# Searching crystals that contain tin for a chosen band gap

The task is to find a crystal with a band gap of 0.990 eV, within 0.080 eV. There are 16 crystals that contain tin to choose from. We calculate them one by one with PBEsol in Quantum ESPRESSO 7.5. Earlier calculations give the formation energy of each candidate. The table below lists them.

| candidate | structure | formation energy (eV/atom) |
|---|---|---|
| Rb2SnPbI6 | P4/mmm | −1.0856 |
| La2Zn6Sn3 | P-62m | −0.3757 |
| Cd2SnPb2Se5 | R3m | −0.4863 |
| Ca3Hf4SnO12 | Im-3 | −3.2375 |
| Si2SnPbO8 | Cmmm | −1.8953 |
| Mg2SnO4 | spinel | −2.3191 |
| SnSO | P2_13 | −0.8563 |
| ZnAu2SnTe4 | I-42m | −0.0883 |
| Si4Sn5C7 | P3m1 | 0.8404 |
| Si12Ge3Sn | R3m | 0.0488 |
| HfSnO4 | Pmmn | −2.6121 |
| CaCdSn2O6 | R3 | −1.9359 |
| TiWSn4 | Fdd2 | −0.1096 |
| Ti2GeSnO8 | P-1 | −2.3795 |
| Ag3Pd3Sn2 | Pm | −0.0754 |
| Ge3Sn | P-6m2 | 0.0521 |

Earlier results hold a useful hint for crystals that contain tin. Those with a higher formation energy tend to have a smaller band gap. So the formation energy guides the search. We begin with ZnAu2SnTe4 and obtain 0.000 eV. Too low. We need a lower formation energy, so we take Rb2SnPbI6 (−1.0856 eV/atom). It gives 0.562 eV. A linear estimate through the two most recent results gives a formation energy of about −1.8451 eV/atom. Of the candidates still available, Si2SnPbO8 lies nearest at −1.8953 eV/atom, and its result is 0.959 eV. So this is the crystal we were looking for.